The question is at which pressure the lattice parameter b of BN (Fmm2) reaches 6.398 Å, within 0.020 Å. Calculations with rev-vdW-DF2 in VASP answer it. Runs are available only at 0, 1, 2 and 4 GPa.

At 4 GPa, the first run gives 6.095 Å.

So far the result is too low. Because pressure usually shortens the lattice parameters, the search moved to 1 GPa. That run gave 6.400 Å.

No further runs are needed. The tolerance is met.

By interpolation, the setting for exactly 6.398 Å is about 1.02 GPa.